Which biaxial strain in the (001) plane gives SrBiO3 (P2_1/c) the wanted mean nearest-neighbour distance

Question: at which biaxial strain in the (001) plane does the mean nearest-neighbour distance of SrBiO3 (P2_1/c) reach 2.233 Å, within 0.002 Å? Answered by calculations with PET-OMAD-S in UPET. Only the following settings are open for runs: 0, +1.5, +3 and +4.5 %.

Run 1, at +4.5 %, gives 2.254 Å. Value too high at this point. Because stretching a crystal usually moves its atoms apart, the correction points toward +3 %. Run at +3 %: 2.242 Å.

A linear estimate gives about +1.9 %. Run at +1.5 %, nearest possible: 2.232 Å. The target was 2.233 Å, and this result is within tolerance. Done.